Cu2HgGeS4 (I-42m): matching a target in-plane stress through the biaxial strain in the (110) plane

In this example we wanted to know at which biaxial strain in the (110) plane the in-plane stress of Cu2HgGeS4 (I-42m) reached 0.7 GPa, within 0.1 GPa. We answered this with r2SCAN calculations in the unnamed code. We could only run calculations at -1, -0.5, +0.5 and +1 %, so we limited the search to these settings.

We began with a run at −0.5 %, which gave −0.7 GPa. At this point the value was too low. We knew that more stretching needs more tensile stress, so we chose +1 % as the next setting, on the side that this pointed to. It gave 1.3 GPa.

We drew a straight line through the last two results. It crossed the target at about +0.55 %, so we ran the nearest available setting, +0.5 %, and got 0.7 GPa. This met the target of 0.7 GPa within the tolerance, so we stopped.